## Search for a target electron affinity among films with (100) faces

Which of 15 films with (100) faces has an electron affinity of 4.40 eV, within 0.10 eV? The electron affinity is calculated for one candidate at a time with PBEsol in VASP 6.6.1. Earlier calculations provide the band gap for every candidate, as shown below.

| candidate | crystal structure | film | band gap (eV) |
|---|---|---|---|
| La4H3N3(100) | P2/m | 12.0 Å | 1.4 |
| BaH2(100) | Pnma | 16.6 Å | 2.5 |
| Ga2InAs2P(100) | I-4m2 | 8.1 Å | 0.8 |
| Al5As2P3(100) | Imm2 | 7.9 Å | 1.2 |
| SiO2(100) | I4_1/amd | 7.0 Å | 4.3 |
| Si5Ge(100) | I-4m2 | 3.9 Å, H-capped | 2.0 |
| Ga2PN(100) | Pmn2_1 | 3.5 Å | 2.6 |
| GeSnO4(100) | I-4m2 | 5.8 Å | 1.2 |
| Ba2CaB2O6(100) | C2/m | 12.6 Å | 3.1 |
| BaIF(100) | P4/nmm | 13.8 Å | 3.8 |
| ZrO2(100) | Pca2_1 | 7.9 Å | 3.6 |
| TaAlO4(100) | C2/m | 17.4 Å | 3.7 |
| Si3Sn(100) | Pmma | 7.9 Å, H-capped | 0.9 |
| Al2GaAs3(100) | I-4m2 | 10.0 Å | 0.7 |
| Si3C(100) | Pmn2_1 | 10.0 Å | 0.4 |

Earlier results for films with (100) faces show that those with a larger band gap mostly have a smaller electron affinity, which guides the choice of candidates.

1. Calculation begins with La4H3N3(100), whose electron affinity is 2.58 eV.
2. Since the value is too low, Si3C(100) follows, with its smaller band gap of 0.4 eV. The result is 4.42 eV.

This crystal is therefore the one sought, and the search ends.